**Finding a crystal with a chosen gap between filled and empty levels among point defects in crystals that contain barium**

Which of these 9 point defects in crystals that contain barium has a gap between filled and empty levels of 4.674 eV, within 0.200 eV? We calculate the gap between filled and empty levels for one candidate at a time, using HSE06 in VASP 6.6.1.

Each candidate's distance to the site's neighbours is known from earlier calculations, as shown in this table:

```
candidate	crystal structure	defect	mean distance to neighbours (Å)
BaSnO3	cubic perovskite	16.7% S	2.458
Ba3SrTa2O9	P6_3/m	Se-doped, cell of 30 atoms	2.797
Ba5Ta4O15	P-3m1	Br-doped, cell of 24 atoms	2.568
BaTe	CsCl type	Br-doped, cell of 32 atoms	3.709
Ba2MgAs2	Cmc2_1	Sr-doped, cell of 30 atoms	3.277
Ba3V2O8	R-3m	12.5% P	2.258
BaB6	Pm-3m	La-doped, cell of 56 atoms	3.104
Ba3Nb2O8	R-3m	12.5% S	2.321
BaTiO3	R3m	25% Si	2.087
```

We can use a trend seen in earlier results for point defects in crystals that contain barium. Those with a larger distance to the site's neighbours mostly have a smaller gap between filled and empty levels, which tells us where to look. For Br-doped Ba5Ta4O15, the first one we try, the gap between filled and empty levels is 0.000 eV. Too low. So we look for a smaller distance to the site's neighbours and choose BaTiO3 with 25% Si, at 2.087 Å. Its result is 4.574 eV. This is the one we were after, with the target of 4.674 eV met, and the search ends after two runs.